# Searching crystals that contain platinum for a target volume per atom

We search 9 crystals that contain platinum for a volume per atom of 12.808 Å³, allowing 0.300 Å³. One candidate at a time is calculated with SevenNet-l3i5 in SevenNet. The following table gives the known mean atomic mass for every candidate.

<table>
<tr><th>candidate</th><th>mean atomic mass (u)</th></tr>
<tr><td>CoPt3Ge4 (Pm)</td><td>116.84</td></tr>
<tr><td>InCuAgPt (Pmmm)</td><td>120.33</td></tr>
<tr><td>Ni5Pt (C2/m)</td><td>81.42</td></tr>
<tr><td>BaPt2Te3 (P4_12_12)</td><td>151.72</td></tr>
<tr><td>Pt2Ru2SiGe (R3m)</td><td>115.50</td></tr>
<tr><td>PtRu2 (P-3m1)</td><td>132.41</td></tr>
<tr><td>Fe4CoNiPt2 (Pmmm)</td><td>91.40</td></tr>
<tr><td>V2NiPt5Si8 (Pm)</td><td>85.04</td></tr>
<tr><td>CuPtTe2 (P4/mmm)</td><td>128.46</td></tr>
</table>

Guide for the search: in earlier results for crystals that contain platinum, a higher mean atomic mass mostly came with a larger volume per atom.

Starting with InCuAgPt, the volume per atom comes out as 16.569 Å³. The result is too high. With a lower mean atomic mass of 115.50 u, Pt2Ru2SiGe is next and gives 15.963 Å³. A straight line through the last two results puts the target at a mean atomic mass of about 90.35 u. Of the remaining candidates, Fe4CoNiPt2 comes nearest, at 91.40 u, and gives 12.817 Å³. Its value matches the target of 12.808 Å³ within the tolerance, so this is the crystal we were looking for.